We search for the strain along [0001] under uniaxial stress that brings the mean nearest-neighbour distance of CdHgSeS (R3m) to 2.5682 Å, within 0.0008 Å, using PBEsol calculations in Quantum ESPRESSO. Calculations are available only at 0, +0.8, +1.6 and +2.4 %.

The run at +0.8 % comes first and gives 2.5630 Å.

As the value is too low and stretching a crystal usually moves its atoms apart, the next run uses +1.6 %. The result is 2.5667 Å.

The step was too small. Going further, to +2.4 %, gives 2.5705 Å.

The target of 2.5682 Å lies between the results for +1.6 % and +2.4 %, which are neighbouring settings, yet neither result is within tolerance. The search ends without a match. The nearest result, 2.5667 Å, comes from +1.6 %. Linear interpolation places the target at about +1.92 %.